**Screening of crystals that contain magnesium for maximum zone-centre phonon frequency without LO shift**

The search seeks, among 8 crystals that contain magnesium, one with a maximum zone-centre phonon frequency without LO shift of 404 cm⁻¹ to within 20 cm⁻¹, calculating each candidate in turn with PBE+D3 in SIESTA.

Earlier calculations provide the volume per atom for every candidate, as shown below.

| candidate | volume per atom (Å³) |
|---|---|
| MgZnPF (P-6m2) | 17.55 |
| Mg3AsP (Pmm2) | 22.92 |
| Mg2PI (R3m) | 30.13 |
| MgSiN2 (R3m) | 11.01 |
| MgZnO2 (Cmmm) | 12.73 |
| MgZnHgTe3 (P3m1) | 32.77 |
| MgSnN2 (R3m) | 14.67 |
| MgGeN2 (R3m) | 12.38 |

Candidates are selected according to a trend among crystals that contain magnesium: earlier results show that a larger volume per atom mostly goes with a lower maximum zone-centre phonon frequency without LO shift.

1. Starting with MgSiN2, the result is 1043 cm⁻¹.
2. The value is too high. MgZnHgTe3 is calculated next, because its volume per atom of 32.77 Å³ is larger. The result is 269 cm⁻¹.
3. From the last two results, a linear estimate gives a volume per atom of about 28.97 Å³. The closest candidate left is Mg2PI (30.13 Å³), which gives 401 cm⁻¹.

This crystal meets the criterion, and the search concludes after three runs.